### ScAl2Ga2N5 (R3m): steering its band gap with the pressure

Calculations with PBEsol in VASP are used to find the pressure at which the band gap of ScAl2Ga2N5 (R3m) comes to 2.68 eV, within 0.02 eV. The available runs cover 0, 2.5, 5 and 10 GPa and nothing in between.

At 5 GPa, the first calculation yields 2.74 eV. To see which way the value moves after a first result that is too high, we add a run at 2.5 GPa and obtain 2.65 eV. None of the settings works. The target of 2.68 eV lies between the values from 2.5 GPa and 5 GPa, adjacent settings that both fall outside the tolerance. Of these, 2.5 GPa is closer, with 2.65 eV. Interpolating linearly, the target corresponds to about 3.3 GPa.